**Screening crystals of three elements for a target Young's modulus**

Among 13 crystals of three elements, we search for one with a Young's modulus of 250 GPa, within 20 GPa. Candidates are calculated one at a time with MACE-MPA-0 in MACE 0.3.16. Earlier calculations provide the mean nearest-neighbour distances below for the candidates.

```
candidate	mean nearest-neighbour distance (Å)
CdNiO2 (Fd-3m)	2.2084
Mg4Ta2Se9 (P-3c1)	2.5998
Ti3CN2 (C2/c)	2.1223
TiNiGe (half-Heusler)	2.4531
Hg3SeS2 (Cm)	2.6187
NbGeO4 (R-3m)	2.1167
ZrTi2N3 (C2/m)	2.1083
Rb6BiAs (P4/mmm)	3.7803
Pd2SiGe (Pmn2_1)	2.4937
W5Si7Ge3 (Fmm2)	2.6093
NbCr2N3 (Immm)	2.0517
TiAlCu2 (P4/mmm)	2.6012
HfNbN2 (P4/mmm)	2.2452
```

Among crystals of three elements, a larger mean nearest-neighbour distance has mostly gone with a lower Young's modulus in earlier results. The search uses this as a guide. We start with Ti3CN2, which gives 499 GPa. To lower the result, Hg3SeS2 is chosen for its larger mean nearest-neighbour distance of 2.6187 Å. It gives 37 GPa. A linear estimate from the last two results gives a mean nearest-neighbour distance of about 2.3898 Å. The closest remaining candidate, TiNiGe at 2.4531 Å, yields 171 GPa. A straight line through the last two results puts the target at a mean nearest-neighbour distance of about 2.3555 Å. Of those left, HfNbN2 comes nearest (2.2452 Å) and gives 254 GPa. The result is within tolerance, and the search ends with this crystal after four runs.